The aim was to find the biaxial strain in the (0001) plane at which the mean nearest-neighbour distance of TaSi2C3 (P3m1) reached 1.934 Å, within 0.001 Å. Calculations with r2SCAN in VASP 6.6.1 were used. Runs were possible only at -2.4, -1.6, -0.8 and 0 %.

At 0 %, the first run gave 1.937 Å. It is known that stretching a crystal usually moves its atoms apart. Because the current value was too high, -1.6 % was chosen next. It gave 1.929 Å. The last two results, joined by a straight line, pointed to about -0.60 %. The nearest setting was -0.8 %, which gave 1.934 Å. This was within the tolerance, and the search for 1.934 Å ended after three runs.